The task here is to find the biaxial strain in the (100) plane at which HfSn3O8 (Cmmm) has a band gap of 2.81 eV, allowing 0.02 eV either way. The calculations use SCAN in VASP. The crystal structures used here had already been relaxed with PBEsol. I can only run the calculation at the following settings: -2.25, -1.5, -0.75 and 0 %.

At 0 % the calculation gives 2.44 eV. My first run used a setting at the end of the range, and its value came out too low. Only settings on one side remain, so I try -1.5 % next, which gives 2.69 eV.

If I draw a straight line through the last two results, it meets the target near -2.22 %. I run the closest available setting, -2.25 %, and obtain 2.82 eV. That meets the tolerance, and the search is complete.